We searched for the biaxial strain in the (10-10) plane that brought the volume per atom of Ga7As2P5 (R3m) to 21.96 Å³, to within 0.05 Å³, using SevenNet-0 calculations in SevenNet. Only a fixed set of settings was available for the simulations: -1.5, 0, +1.5 and +3 %.

At +3 %, the starting point, the result was 22.32 Å³.

The value so far was too high. Since stretching a crystal usually gives it more volume, the next run used 0 %, which gave 21.58 Å³.

According to a linear estimate from the last two points, the target lay at about +1.5 %. The run at +1.5 %, the nearest setting, gave 21.94 Å³.

The value was within the tolerance of the target, which ended the search after three runs.